## Finding a prescribed volume per atom within crystals of space group Imma

We look among 12 crystals of space group Imma for one with a volume per atom of 12.0 Å³, within 0.5 Å³. The candidates are calculated one after the other with PBEsol, using VASP. The table below gives the mean atomic mass of each candidate, which is known in advance.

```
candidate  mean atomic mass (u)
LaAg2                    118.22
LiMg2O4                   17.08
CsSnI2Br                 117.06
TiIn                      81.34
MgZnO2                    30.42
Mg2ZrO4                   29.12
ZnCdSnO4                  51.50
LaZn2                     89.89
AlCuMo                    62.16
NbVC2                     41.97
ZnCdSiO4                  38.55
ZnCdGeO4                  44.92
```

The choice is guided by earlier results for crystals of space group Imma, in which those with a higher mean atomic mass mostly have a larger volume per atom as well.

The first candidate is LaAg2, whose volume per atom comes out as 23.2 Å³. Since the value exceeds the target, the next candidate should have a lower mean atomic mass. This is LaZn2, at 89.89 u, which yields 21.1 Å³. As the result lies above the target, the next choice is AlCuMo, with a lower mean atomic mass of 62.16 u. It gives 13.3 Å³. The last two results, taken on a straight line, point to a mean atomic mass of about 57.54 u. We therefore take ZnCdSnO4, whose mean atomic mass of 51.50 u is nearest, and obtain 12.8 Å³. Assuming a straight line through the last two results gives an estimated mean atomic mass of 34.44 u. Of the candidates still open, MgZnO2, with 30.42 u, is closest. It gives 9.6 Å³. From the last two results, a straight line suggests a mean atomic mass of about 46.23 u. The remaining candidate closest to this is ZnCdGeO4 (44.92 u), giving 11.7 Å³. This crystal meets the requirement, and the search is complete.